The task is to find the strain along [001] under uniaxial stress at which Fe3CoNiPd (Amm2) has a mean nearest-neighbour distance of 2.5397 Å, to within 0.0004 Å. Calculations with MACE-MPA-0, performed in MACE 0.3.16, provide the answer. The setup permits calculations at -1.5, -0.75, 0, +0.75 and +1.5 %, and no other values can be chosen.

A first calculation is made at +0.75 %. The result is 2.5442 Å. The value obtained so far is too high. Since stretching a crystal usually moves its atoms apart, the next run uses -0.75 %, which gives 2.5396 Å. The result falls within the tolerance, and the search stops after two runs. If one interpolates between the runs, the value 2.5397 Å itself corresponds to a setting of about -0.717 %.